Using PBEsol in GPAW 26.7.0, we calculate the lattice parameter c of HgCdTe2 (P3m1) at several settings of the pressure, looking for the one that gives 7.3394 Å within 0.0090 Å. Runs are available at 0, 1, 2 and 4 GPa and at no other settings.

Our starting point is 0 GPa, which gives 7.5184 Å. A value that is too high can be corrected with some basic physics: pressure usually shortens the lattice parameters. So we move to 2 GPa. This gives 7.4148 Å. The straight line through our last two points crosses the target near 3.5 GPa. Running at 4 GPa, the closest setting, gives 7.3338 Å. We are now close enough to the target of 7.3394 Å, and the search is complete after three runs.